We search for the strain along [100] under uniaxial stress at which the mean nearest-neighbour distance of Be2Ge2Pb (P4/nmm) reaches 2.4964 Å within 0.0008 Å, using LDA calculations in VASP. The available settings are limited to 0, +1.5, +3 and +4.5 %.

At 0 %, the first calculation yields 2.5101 Å.

Since the first run starts from the edge of the range and gives too high a value, the search can only move one way. The run with +1.5 % follows and gives 2.5036 Å.

A straight line through the last two runs reaches the target at about +3.2 %. The nearest available setting is +3 %, which gives 2.4969 Å.

This lies within the tolerance of the target, and the search ends here.